For WS2 (single layer), the minimum direct gap should come to 1.394 eV, within 0.030 eV, and the task is to find the biaxial strain in its plane that does this. Calculations are made with LDA in VASP 6.6.1. The setup allows runs at 0, +1.2, +2.4 and +4.8 %, with no settings in between or beyond these.

The run at 0 % comes out at 2.005 eV. The starting point was the extreme setting, and the value it produced was too high. Because no setting lies further out, the remaining candidates are all on one side. Running +1.2 % gives 1.829 eV.

From the last two runs, a linear estimate gives +4.2 %. The closest setting available is +4.8 %, and it gives 1.407 eV. This lies within the tolerance of the target, so the search ends here.